Li2SiO3 (Cmc2_1): vary strain along [010] under uniaxial stress until the band gap is 5.03 eV (tolerance 0.01 eV). Calculated with PBEsol using VASP 6.6.1. Runs are available only at 0, +1.2, +2.4 and +3.6 %.

First run at 0 % gives 5.15 eV.

Result of the first run is above the target. That run already sat at the limit of the range, so the search can only move one way. +2.4 % gives 5.07 eV.

A line through the last two results gives about +3.6 %. Nearest setting is +3.6 %, result 5.03 eV.

This is within the tolerance around the target of 5.03 eV, so the search ends here after three runs.